Which of these 10 crystals that contain strontium has a mean nearest-neighbour distance of 3.133 Å? We accept anything within 0.030 Å and check candidates one by one with SevenNet-0 calculations in SevenNet. The mean atomic mass is known for each crystal on the list:

| candidate | structure | mean atomic mass (u) |
|---|---|---|
| SrCu2Sb2 | P4/nmm | 91.65 |
| Sr2NiTeO6 | P4/mcc | 45.75 |
| Sr2HfNbO6 | P2_1/c | 54.26 |
| Cs2Sr2BrCl5 | I4/mmm | 69.82 |
| Sr2TiTaO6 | P4/mmm | 50.01 |
| Sr3Hf2PbO9 | P-3m1 | 64.74 |
| BaSrZrRuO6 | Pmmm | 51.32 |
| SrRu2PbO6 | P4mm | 59.30 |
| Sr3Hf2SnO9 | P4/mmm | 58.84 |
| Sr2HfNbO6 | I4/m | 54.26 |

Among crystals that contain strontium, earlier results show that a higher mean atomic mass mostly comes with a larger mean nearest-neighbour distance. This guides which candidate we try next. We begin with BaSrZrRuO6. The calculation gives 2.208 Å. As the result falls short of the target, Cs2Sr2BrCl5, with a higher mean atomic mass of 69.82 u, is calculated next and gives 3.113 Å. This is the crystal we were looking for, so the search ends here.